Finding which of the 12 crystals of space group I4/m has a formation energy of −3.32 eV/atom, within 0.10 eV/atom, meant calculating the candidates one after the other, which I did with PBEsol in VASP. Below is a table of the candidates with their mean atomic mass, known in advance.

```
candidate  mean atomic mass (u)
Ti5Te4                       83
Sr2ZrPbO6                    57
Ag4Ru                       107
ZrO2                         41
Sr2HfTiO6                    50
Sr2ZrSnO6                    48
VPt4                        166
La2AlGaO6                    47
V4N5                         30
Au4Mo                       177
Sr2PtTeO6                    59
Sr2TaInO6                    57
```

Since earlier results for crystals of space group I4/m show that a higher mean atomic mass mostly comes with a higher formation energy, I let this guide the choice.

For Sr2TaInO6, the first one I calculated, the result was −2.79 eV/atom. Being too high, the result pointed to a crystal with a lower mean atomic mass. That was ZrO2, at 41 u, with a result of −3.42 eV/atom. That matches −3.32 eV/atom, so this crystal is the one the search was after.